Here there are 11 crystals of space group P2_1/m, and the goal is the one whose band gap comes to 0.7 eV, within 0.1 eV. Each candidate is calculated separately with optB88-vdW, using CP2K.

From earlier calculations we already know the volume per atom of each candidate, which is listed here:

| candidate | volume per atom (Å³) |
|---|---|
| GeSeS | 22.15 |
| MoO3 | 12.60 |
| HfSeS | 24.21 |
| Ti2Te3Se | 27.52 |
| HfTiBr2N2 | 19.87 |
| HfSi2N4 | 12.37 |
| Si2GeN4 | 11.25 |
| Si2SnN4 | 12.56 |
| PdPtSi2 | 15.52 |
| Si2PbN4 | 13.32 |
| W2Te3Se | 26.31 |

What guides the choice is a trend in earlier results for crystals of space group P2_1/m: where the volume per atom is larger, the band gap is mostly smaller.

Beginning with Si2GeN4, we get a band gap of 3.5 eV. We're above the target, so we pick W2Te3Se, whose volume per atom of 26.31 Å³ is larger. That gives 0.0 eV. The linear estimate from the last two results is a volume per atom of about 23.30 Å³. Of those left, HfSeS is nearest, with 24.21 Å³, and it comes out at 0.8 eV. This is the one we wanted, and the search ends after three runs.